Question: which pressure gives GaInSb2 (R3m) a minimum optical phonon frequency of 29.50 cm⁻¹, to within 0.40 cm⁻¹? Runs with the unnamed plane-wave code at the PBEsol level settle it. Runs are available only at 0, 1, 2 and 4 GPa.

The first run, at 0 GPa, gives 33.85 cm⁻¹. With the first run at an extreme setting and its value too high, the search can only continue to one side. 1 GPa gives 31.86 cm⁻¹.

A linear estimate from the last two runs puts the target at about 2.2 GPa, so we run the closest setting, 2 GPa, and get 29.77 cm⁻¹. That matches 29.50 cm⁻¹ within tolerance, so the search stops here, after three runs.